The effective electron mass of crystals that contain selenium and the search for a target value

For 11 crystals that contain selenium, an effective electron mass of 0.230 mₑ is sought, within 0.007 mₑ. One candidate at a time is calculated, using LDA in SIESTA.

For each candidate, minimum direct gap has already been calculated. The results are given in the table.

| candidate | structure | minimum direct gap (eV) |
|---|---|---|
| Zn2Cd4SeS5 | P3m1 | 0.76 |
| Zn6Te5Se | P31m | 1.16 |
| MgCd3Se2S2 | Amm2 | 1.19 |
| Mg3TeSeS | Imm2 | 2.12 |
| Cd4TeSe2S | Cm | 0.46 |
| Zn2Cd2TeSeS2 | Amm2 | 0.68 |
| MgPb3Se2S2 | Cm | 1.08 |
| Mg5SeS4 | R3m | 2.68 |
| KYSe2 | R-3m | 2.54 |
| Cd5Te4Se | I-4 | 0.63 |
| Mg5TeSe4 | I-4m2 | 2.11 |

For crystals that contain selenium, earlier results indicate that minimum direct gap and effective electron mass mostly rise together. The candidates are chosen with this in mind.

1. The first choice is MgCd3Se2S2, with a result of 0.118 mₑ.
2. The value is too low. The next candidate, Mg5TeSe4, has a larger minimum direct gap (2.11 eV). For it, 0.184 mₑ is obtained.
3. This is too low. So a crystal with a larger minimum direct gap is taken next: Mg5SeS4, with 2.68 eV. It gives 0.226 mₑ.

This crystal is accordingly the one looked for, and no further crystals are examined.